The aim is to find the biaxial strain in the (100) plane that brings the in-plane stress of HfTiNb2Si4 (Pm) to −2.67 GPa within 0.50 GPa. We calculate this with PET-OMAD-S in UPET 0.3.1. We compute this quantity only at -1.5, -0.75, +0.75 and +1.5 %.

At +1.5 %, the calculation yields 4.95 GPa. With the current value too high, we turn to +0.75 %, because more stretching needs more tensile stress. This run yields 2.51 GPa. A straight line through the last two runs reaches the target at about −0.84 %. The nearest available setting, −0.75 %, gives −2.45 GPa. This run satisfies the tolerance and completes the search.